Minimum direct gap of SrTi2PbO6 (Pmm2) as a function of pressure

At which pressure does the minimum direct gap of SrTi2PbO6 (Pmm2) reach 2.188 eV, within 0.003 eV? Calculations with PBE in VASP answer this. Calculations can be done for 0, 4, 8, 12 and 16 GPa and for no other setting.

The first run, at 0 GPa, gives 2.859 eV.

The first run at an extreme setting gave a value that was too high. This leaves settings on one side only. We therefore try 8 GPa. The result is 2.213 eV.

The last step went the right way but not far enough. The next run goes further, to 12 GPa. It gives 2.196 eV.

The direction was right, the step too short. So we continue to 16 GPa. The result is 2.189 eV.

The result lies within the tolerance. No further runs are needed.

All runs described above are listed here in order.

| pressure (GPa) | minimum direct gap (eV) |
|---|---|
| 0 | 2.859 |
| 8 | 2.213 |
| 12 | 2.196 |
| 16 | 2.189 |